Question: at which pressure does the volume per atom of LiInO (P4_222) reach 15.2 Å³, within 0.1 Å³? We answer it with calculations using PBE in VASP 6.6.1. The available settings are 0, 2, 4, 6 and 8 GPa. There are no runs at any other setting.

The first calculation, at 4 GPa, yields 16.1 Å³. The value so far is too high. Since pressure lowers the volume per atom, the next setting to try is 6 GPa, on the side that this points to. It gives 15.6 Å³.

A linear estimate from the last two runs gives about 7.6 GPa. The closest available setting is 8 GPa, and it gives 15.2 Å³. That is close enough to 15.2 Å³, within the tolerance, so the search ends after three runs.

The table below repeats each run from the text above, in chronological order.

```
pressure (GPa)  volume per atom (Å³)
4                               16.1
6                               15.6
8                               15.2
```